### Searching crystals that contain silver for a chosen density

Which of 12 crystals that contain silver gives a density of 5.1 g/cm³? We accept results within 0.1 g/cm³. Calculations use PBE+D3(BJ) in VASP 6.6.1, one candidate at a time. Known values of mean atomic mass for the candidates:

\begin{tabular}{lrr}
\hline
candidate & structure & mean atomic mass (u) \\
\hline
AlAgSeO & R3m & 57 \\
MgAgF3 & cubic perovskite & 38 \\
GaAgH4O4 & P2/m & 25 \\
AgAuCl2 & P3m1 & 94 \\
AlAgPCl & R3m & 50 \\
CoAg2GeO4 & P-3m1 & 51 \\
TaAgP2Se6 & C2 & 82 \\
GaAgSeO & Pmm2 & 68 \\
AlAgCl4 & C2/m & 46 \\
AgAsCl4 & P-1 & 54 \\
AgBiP2Se6 & R-3 & 85 \\
AlAgO2 & P4/mmm & 42 \\
\hline
\end{tabular}

For crystals that contain silver, earlier results link mean atomic mass and density. A higher mean atomic mass usually means a higher density. The choice follows that link. The search begins with CoAg2GeO4, which gives 6.6 g/cm³. The result is above the target. The next candidate should have a lower mean atomic mass. We take GaAgH4O4, whose mean atomic mass is 25 u, and get 4.5 g/cm³. A linear estimate from the last two points suggests a mean atomic mass near 32 u. The closest remaining crystal is MgAgF3, at 38 u. The result is 5.1 g/cm³. This crystal meets the target of 5.1 g/cm³ within the tolerance. We stop here, after three runs.